Goal: a transverse speed of sound of 2.614 km/s for GaSb (zinc blende), within 0.020 km/s, by choice of share of Sb replaced by As. The runs are done with PET-OMat-S in UPET. Only the settings 0, 25, 50, 75 and 100 % are available for runs.

The first run, at 25 %, gives 2.385 km/s.
This is too low, and one run does not show which way to go. A second run at 50 % gives 2.530 km/s.
The linear estimate from the last two runs is about 64 %. We use the closest setting, 75 %, and get 2.617 km/s.
The value is close enough to the target, so the search ends after three runs.